The aim here is to find the biaxial strain in the (001) plane for which CrFeAs4 (P2/m) has a density of states near the Fermi level of 0.996 states/eV per atom, within 0.008 states/eV per atom, using LDA calculations in CP2K. All structures used here were relaxed beforehand with PBE. Runs are limited to -2, -1, 0, +1 and +2 %, and no intermediate settings are available.

A first calculation is made at 0 % and gives 0.942 states/eV per atom.

This is too low, and a single run does not show which way to go, so a second run is made at +2 %. It gives 1.022 states/eV per atom.

From the last two runs, a linear estimate puts the target at roughly +1.4 %. The run at +1 %, the nearest available setting, gives 0.981 states/eV per atom.

Between the neighbouring settings +1 % and +2 % the result passes the target of 0.996 states/eV per atom, but neither of them falls within the tolerance. Of the two, +1 % comes closest, with 0.981 states/eV per atom. Interpolating linearly, the target would be reached at about +1.4 %.

For reference, every run discussed so far is summarised below, in the order in which it was made.

\begin{tabular}{lr}
\hline
strain (\%) & DOS within 0.4 eV of the Fermi level (states/eV per atom) \\
\hline
0 & 0.942 \\
2 & 1.022 \\
1 & 0.981 \\
\hline
\end{tabular}